At what pressure is the minimum direct gap of YN (rock salt) equal to 0.77 eV, within 0.02 eV? r2SCAN calculations in the unnamed plane-wave code give the answer. The search is limited to -2, -1, 0, 0.9, 2.1, 9, 15, 22.5 and 30 GPa, as runs at other settings are not possible.

The search starts at 0 GPa, with a result of 0.98 eV. The value is above the target. With one run the direction is unknown, so a second run follows at -2 GPa. It gives 1.01 eV.

A straight line through the last two runs reaches the target at about 14.00 GPa. The nearest available setting is 15 GPa, which gives 0.77 eV. At 15 GPa the result is 0.77 eV, which meets the target of 0.77 eV after three runs.